Search over share of Ni replaced by Pt for a prescribed lattice parameter b of Ni2SiGe (P2_1/m)

At which share of Ni replaced by Pt does Ni2SiGe (P2_1/m) attain a lattice parameter b of 3.488 Å, within a tolerance of 0.010 Å? Calculations with PBE in the unnamed code are used to answer this. The set of admissible settings is restricted to 0, 25, 50, 75 and 100 %.

The first run, at 0 %, gives 3.402 Å.

At the extreme setting used first, the computed value is too low. The remaining settings lie on a single side, and 25 % is taken next. It gives 3.482 Å.

The deviation from 3.488 Å is within the tolerance. The search is therefore complete after two runs.